This search goes through 15 crystals of four elements to find one with a minimum direct gap of 1.3 eV, within 0.1 eV. The minimum direct gap is calculated with r2SCAN+rVV10 in the unnamed plane-wave code, one candidate at a time. As a preparation step, all crystal structures were relaxed with PBE. We already know the mean atomic mass of all candidates. It is listed below.

```
candidate   structure  mean atomic mass (u)
Sr2ZrHfO6      P4/mmm                 54.09
LaLuAl2O6       I-42m                 46.38
MgSnBi2O6          Cm                 65.70
SrAg4PbO4          C2                 79.03
SrCaSn2O6        Pmm2                 46.11
LaYAl2O6       P4/mmm                 37.78
YGa9In2N12         P1                 46.42
TiSnPb2O6      P4/mmm                 67.70
TiSnPb2O6        Pmm2                 67.70
Au2BiSbSe4         Cc                130.07
LaYSc2O6       P4/mmm                 41.37
BaSrAg4O4          C2                 72.04
ZrTi2Pb3O9       Cmm2                 63.50
Ba2TiSnO6      P4/mmm                 53.72
Au2BiSbS4          Cc                106.61
```

Here a trend helps: among crystals of four elements, a higher mean atomic mass mostly goes with a smaller minimum direct gap, according to earlier results. This guides which candidate to try next.

1. As a first try, TiSnPb2O6 (Pmm2) gives 2.4 eV.
2. That is too high, so next is a crystal with a higher mean atomic mass: SrAg4PbO4, at 79.03 u. It gives 2.2 eV.
3. A straight line through the last two results puts the target at a mean atomic mass of about 130.02 u. Among the crystals left, Au2BiSbSe4 comes nearest (130.07 u), and it gives 1.3 eV.

That value is close enough to the target of 1.3 eV, and this crystal is the one the search was after. It took three runs.